**SiSn3O8 (P2/m) and the pressure needed for a target lattice parameter b**

To find where the lattice parameter b of SiSn3O8 (P2/m) comes to 3.0320 Å, within 0.0040 Å, we vary the pressure and calculate each setting with CHGNet 0.3.0 in the chgnet package. We can compute the crystal only at 0, 5, 10 and 20 GPa.

A first calculation at 0 GPa yields 3.1090 Å. The current value is too high. It is known that pressure usually shortens the lattice parameters, so the search shifts to 5 GPa and finds 3.0919 Å. Fitting a straight line to the last two runs, we expect the target at about 22.5 GPa. The run at 20 GPa, the nearest setting, returns 3.0315 Å. That meets the target of 3.0320 Å within the tolerance, so no further runs are needed.